This part looks for the strain along [001] under uniaxial stress that gives SrNbO3 (cubic perovskite) a density of 5.848 g/cm³, within 0.005 g/cm³. All runs use PBEsol in VASP 6.6.1. Calculations are only available at the following settings: -1, 0, +1 and +2 %.

At -1 %, the first run gives 5.880 g/cm³. The value so far is too high. Since stretching a crystal usually lowers its density, the next setting to try is 0 %, which gave 5.848 g/cm³. With that, the result is within the tolerance and the search is done.